For CeO2 (fluorite), the aim is to find the biaxial strain in the (001) plane at which the band gap comes to 1.82 eV within 0.01 eV. Calculations with WC, carried out in GPAW, settle the matter. It should be kept in mind that the available settings are restricted to -1.5, -0.75, 0, +0.75 and +1.5 %, and no calculation can be performed between or beyond them.

We begin at 0 %, where the calculation gives 1.93 eV. This is too high, and since a single run does not show which way to go, a second run is made at +1.5 %. It gives 1.82 eV. With this value inside the tolerance, the search comes to an end.